This search asks which of 15 crystals that contain sulfur has a density of 7.7 g/cm³, within 0.2 g/cm³. We calculate the density with optB86b-vdW in VASP, one candidate at a time. The mean atomic mass is available in advance for every candidate and appears in the table below.

| candidate | mean atomic mass (u) |
|---|---|
| TiSn3S8 (R-3m) | 55 |
| SrNbSbS6 (P312) | 55 |
| PbS (rock salt) | 120 |
| HfS2 (CdI2 type) | 81 |
| BeS (P-3m1) | 21 |
| PtSeS (P3m1) | 102 |
| Sb2S3 (P-3m1) | 68 |
| Sb4Te3S3 (C2/m) | 97 |
| TaVS5 (P2_1/m) | 56 |
| Cd2SO (P3m1) | 68 |
| AlGa2Ag3S6 (P31m) | 57 |
| Ga4TeSeS2 (P3m1) | 69 |
| Sn2PbSe2S (P-3m1) | 106 |
| Pb4TeSeS2 (Pm) | 137 |
| SrS (rock salt) | 60 |

In earlier results, crystals that contain sulfur whose mean atomic mass is higher mostly show a density that is higher. The choice of candidates relies on this.

The first candidate is Sb4Te3S3, with a density of 5.5 g/cm³.

To raise the value, the next candidate is Pb4TeSeS2, with a higher mean atomic mass of 137 u. It gives 7.7 g/cm³.

This is the crystal the search looks for, so the search stops.